# Finding the biaxial strain in the (0001) plane that gives LaGa2 (P6/mmm) a target mean nearest-neighbour distance

Which biaxial strain in the (0001) plane brings the mean nearest-neighbour distance of LaGa2 (P6/mmm) to 2.773 Å, within 0.001 Å? The answer is sought with PBE in VASP. Calculations are available only at the following settings: -0.5, 0, +0.5 and +1 %.

We start at +1 % and obtain 2.803 Å. The value so far is too high. Since stretching a crystal usually moves its atoms apart, the next run moves to +0.5 %, which gives 2.793 Å. The last two runs, joined by a straight line, point to about −0.50 %. The run at −0.5 %, the nearest setting, gives 2.774 Å. This lies within the tolerance of the target, so the search ends after three runs.